This search looks for the thickness of a film with (10-10) faces that gives AlAs (wurtzite) an ionisation energy of 5.59 eV ± 0.01 eV. The runs are made with r2SCAN in VASP 6.6.1. Runs are possible only at 3.5, 7, 10.5 and 14 Å.

The first run, at 7 Å, gives 5.66 eV. This is above the target. To learn which way to go, a second run is made at 14 Å. It gives 5.59 eV. This is within the tolerance. The search ends.